One candidate at a time, BLYP calculations in Quantum ESPRESSO give the minimum direct gap of 14 crystals that contain aluminium, until one reaches 1.343 eV within 0.100 eV. Structural relaxation preceded these calculations and was done with r2SCAN. The mean atomic mass of each candidate is already known:

| candidate | structure | mean atomic mass (u) |
|---|---|---|
| InAlN2 | R3m | 42 |
| AlIn2As2P | Imm2 | 73 |
| ScAlN2 | R3m | 25 |
| AlAgTe2 | I-42d | 98 |
| Al2Ga2SbAs3 | Pm | 67 |
| AlGaIn4N6 | P3m1 | 53 |
| GaAlN2 | I-42d | 31 |
| AlN | rock salt | 20 |
| AlInP2 | R3m | 51 |
| AlGa2P3 | P3m1 | 43 |
| AlInCu2O4 | P2/m | 42 |
| InAlN2 | I-42d | 42 |
| GaAlN2 | P3m1 | 31 |
| InAlSb2 | R3m | 96 |

Earlier results for crystals that contain aluminium show that those with a higher mean atomic mass mostly have a smaller minimum direct gap, which guides the choice.

The search begins with InAlSb2, at 0.223 eV. This is too low, so a crystal with a lower mean atomic mass is next: AlIn2As2P, at 73 u. It gives 0.464 eV. Too low, so we move to a lower mean atomic mass: AlGaIn4N6, with 53 u, gives 0.340 eV. The result for AlGaIn4N6 runs against the rule of thumb and away from the target, showing that more than the mean atomic mass counts. The search goes on. To raise the result, AlInCu2O4 is chosen for its lower mean atomic mass of 42 u. It gives 1.293 eV. This is within tolerance of the target, 1.343 eV, so this crystal is the one sought. The search took four runs.